This section identifies which of 13 crystals that contain chlorine reaches a refractive index of 1.612 to within 0.030. Each candidate is calculated in turn with PBE+D3(BJ) in VASP 6.6.1. Values of minimum direct gap for all candidates, known from earlier calculations, are collected in the table below.

\begin{tabular}{lrr}
\hline
candidate & structure & minimum direct gap (eV) \\
\hline
Li2ICl & P4mm & 4.74 \\
CdHgCl4 & P-4m2 & 1.89 \\
AlCl3 & C2/m & 5.23 \\
SrHCl & P4/nmm & 4.03 \\
ZnCl2 & Pna2\_1 & 3.99 \\
SnCl4 & P2/c & 2.33 \\
Sb2I3Cl3 & P31m & 2.21 \\
HgH4C4N2Cl2 & C2/m & 2.42 \\
CdHgCl4 & C2/m & 2.55 \\
BeCl2 & Ibam & 6.81 \\
BiSCl & Pnma & 1.90 \\
BiClO & P4/nmm & 2.95 \\
Mg2Br3Cl & P2/m & 4.61 \\
\hline
\end{tabular}

The choice of candidates follows a trend from earlier results for crystals that contain chlorine: a larger minimum direct gap mostly comes with a lower refractive index.

The first candidate is Li2ICl, with a calculated refractive index of 1.868.

The value is too high. We therefore turn to AlCl3, whose minimum direct gap is larger at 5.23 eV, and obtain 1.765.

Being above the target, the result calls for a larger minimum direct gap. The next candidate, BeCl2 at 6.81 eV, gives 1.628.

This matches the target of 1.612, so the search ends with this crystal.